Using r2SCAN+D3(BJ) in VASP, we look for the pressure that brings the minimum direct gap of AuCl3 (P2_1/c) to 1.396 eV, with a tolerance of 0.020 eV. The available settings are limited to 0, 2, 4 and 8 GPa.

At 0 GPa, the first calculation yields 1.485 eV.

The first run already used a setting at one end of the range, and its result came out too high. That leaves only the settings on one side, so the next run uses 4 GPa, which gives 1.442 eV.

A linear estimate from the last two runs points to about 8.3 GPa. The nearest setting we can use is 8 GPa, and it gives 1.329 eV.

The search ends without a match. The target of 1.396 eV falls between the results of the neighbouring settings 4 GPa and 8 GPa, yet both miss it by more than the tolerance. Of the two, 4 GPa comes closest with 1.442 eV. Drawing a straight line between them puts the target at about 5.6 GPa.